Using PET-MAD-S 1.6+D3(BJ) in UPET 0.3.1, we look through 14 crystals that contain indium one by one for a bulk modulus of 48 GPa, within 3 GPa.

Earlier calculations provide the mean nearest-neighbour distance for every candidate, shown here.

| candidate | structure | mean nearest-neighbour distance (Å) |
|---|---|---|
| Al2Ga2InSb5 | Cm | 2.6638 |
| In6Te2SeS3 | Cm | 2.6236 |
| AlGaInSb3 | P3m1 | 2.6759 |
| Al2GaIn2As5 | Pm | 2.4823 |
| AlGa3In2As5P | P1 | 2.4465 |
| In2TeS | Pmn2_1 | 2.6654 |
| Y3In5N8 | Cmm2 | 2.3226 |
| In4Se3S | P3m1 | 2.6132 |
| AlInS3 | R32 | 2.4453 |
| InSbI6 | R3 | 2.9414 |
| AgInTe2 | I-42d | 2.7838 |
| Ga2In2Se3S | P3m1 | 2.5278 |
| AlInAg2W4O16 | P2 | 1.8769 |
| In3AsP2 | Cm | 2.5583 |

Among crystals that contain indium, a larger mean nearest-neighbour distance has mostly gone with a lower bulk modulus in earlier results. We use this to choose the next candidate.

A first calculation, for In3AsP2, yields a bulk modulus of 64 GPa.

Since the value is too high, a crystal with a larger mean nearest-neighbour distance comes next. That is Al2Ga2InSb5, at 2.6638 Å, and it yields 50 GPa.

That matches the target of 48 GPa, and the search stops after two runs.